I ask at which thickness of a hydrogen-capped film with (001) faces the band gap of SiGe (Pmma) reaches 1.12 eV, within 0.06 eV, and answer it with PBE calculations in VASP 6.6.1. Only the settings 5.6, 11.2, 16.8 and 22.4 Å are open to calculation.

At 22.4 Å the result is 0.72 eV.

I began at an extreme setting, and the value came out too low. That leaves the settings on a single side, and of these I take 11.2 Å next. The result is 1.16 eV.

This is within the tolerance, so I stop here.